Find the biaxial strain in the (001) plane at which La4PbSb2 (I-42d) has a volume per atom of 33.804 Å³, within 0.050 Å³. The runs use PBE in VASP 6.6.1. The available settings are limited to 0, +0.8, +1.6 and +2.4 %.

Start at +1.6 %: the result is 34.148 Å³. Because stretching a crystal usually gives it more volume, a result that is too high calls for 0 % next. It gives 33.420 Å³. The last two runs, joined by a straight line, meet the target at about +0.84 %. At +0.8 %, the nearest setting, the result is 33.790 Å³. This lies within the tolerance, so the search ends after three runs.